Searching among crystals of space group C2/m for a prescribed shear modulus

Using PBE+D3(BJ) in VASP, we calculate the shear modulus of 17 crystals of space group C2/m in sequence until one reaches 63.5 GPa within 1.0 GPa.

Previous calculations provide the following values of mean nearest-neighbour distance for the candidates:

```json
[
  {"candidate": "Mg2CdCl6", "mean nearest-neighbour distance (Å)": 2.52},
  {"candidate": "B2PN", "mean nearest-neighbour distance (Å)": 1.56},
  {"candidate": "InAgCl4", "mean nearest-neighbour distance (Å)": 2.56},
  {"candidate": "CdHgI4", "mean nearest-neighbour distance (Å)": 3.01},
  {"candidate": "ZnCdBr4", "mean nearest-neighbour distance (Å)": 2.67},
  {"candidate": "CaCdI4", "mean nearest-neighbour distance (Å)": 3.04},
  {"candidate": "CdHgCl4", "mean nearest-neighbour distance (Å)": 2.67},
  {"candidate": "CdHgBr4", "mean nearest-neighbour distance (Å)": 2.81},
  {"candidate": "ZrHfSn2Se4S4", "mean nearest-neighbour distance (Å)": 2.61},
  {"candidate": "LiBiCl4", "mean nearest-neighbour distance (Å)": 2.63},
  {"candidate": "As", "mean nearest-neighbour distance (Å)": 2.69},
  {"candidate": "ZrHf4S10", "mean nearest-neighbour distance (Å)": 2.54},
  {"candidate": "CaCdCl4", "mean nearest-neighbour distance (Å)": 2.68},
  {"candidate": "InS", "mean nearest-neighbour distance (Å)": 2.55},
  {"candidate": "ZnCdCl4", "mean nearest-neighbour distance (Å)": 2.51},
  {"candidate": "Zr3Se4S2", "mean nearest-neighbour distance (Å)": 2.61},
  {"candidate": "LiBiI4", "mean nearest-neighbour distance (Å)": 3.00}
]
```

Guided by earlier results for crystals of space group C2/m, in which the shear modulus is mostly lower where the mean nearest-neighbour distance is larger, the search proceeds accordingly.

The search begins with Mg2CdCl6. Its calculated shear modulus is 11.7 GPa. To raise the result, the search moves to a smaller mean nearest-neighbour distance with B2PN (1.56 Å), which gives 63.9 GPa. This is the crystal sought, and the search ends after two runs.